We look for a crystal with a band gap of 1.178 eV, allowing 0.080 eV, among 15 crystals of space group R3m. One candidate at a time is calculated with LDA in FLEUR MaX-R8.1. Before these calculations, the structures had been relaxed with another method, PBEsol.

Before the search begins, the mean atomic mass is already available for every candidate, as shown below.

\begin{tabular}{lr}
\hline
candidate & mean atomic mass (u) \\
\hline
In3Au2Sb & 143.4 \\
GaAlN2 & 31.2 \\
AlAgAu & 110.6 \\
ZnCdTeSe & 96.1 \\
RbGeI3 & 107.8 \\
BaHfN2 & 86.0 \\
CdZnS2 & 60.5 \\
YScGa2N4 & 41.2 \\
MgZnTe2 & 86.2 \\
BaSrTi2O6 & 41.7 \\
CdPbTeSe & 131.5 \\
MnHgSeS & 91.6 \\
ZnCdSe2 & 83.9 \\
MnZnS2 & 46.1 \\
ZnGeAs2 & 72.0 \\
\hline
\end{tabular}

For crystals of space group R3m, previous results suggest a simple guide: where the mean atomic mass is higher, the band gap is mostly smaller. The candidates are picked with this in mind.

The search starts with ZnGeAs2, which gives 0.000 eV.

That is too low, so the next candidate has a lower mean atomic mass: GaAlN2, with 31.2 u. It gives 2.714 eV.

A linear estimate from the last two results places the target near a mean atomic mass of 54.3 u. The closest remaining candidate is CdZnS2, at 60.5 u. It gives 1.137 eV.

This is close enough to 1.178 eV, so this crystal is the answer to the search.